### Finding the biaxial strain in the (001) plane that gives Ba2I2O (Ibam) a wanted volume per atom

Here we search for the biaxial strain in the (001) plane that gives Ba2I2O (Ibam) a volume per atom of 35.05 Å³, within 0.06 Å³, using PET-MAD-S 1.6 in UPET. Only the settings -2.25, -1.5, -0.75 and 0 % are available for runs.

The first run, at 0 %, gives 36.33 Å³.
The value is too high. Since stretching a crystal usually gives it more volume, the next setting to try is -0.75 %, which gives 35.90 Å³.
A straight line through the last two runs reaches the target at about -2.23 %. The nearest available setting is -2.25 %, which gives 35.07 Å³.
That meets the target: -2.25 % gives 35.07 Å³, after three runs.